The aim is to find the biaxial strain in the (001) plane giving BaCaGa4O8 (Imm2) a density of 5.068 g/cm³, accurate to 0.009 g/cm³. Each run is a PET-OMAD-S calculation in UPET. Only the settings -1, 0, +1 and +2 % are available for runs.

The search begins with a run at 0 %, giving 5.000 g/cm³. The value so far is too low. Since stretching a crystal usually lowers its density, the next run moves to -1 %, which gives 5.064 g/cm³. The result lies within the tolerance, which ends the search after two runs.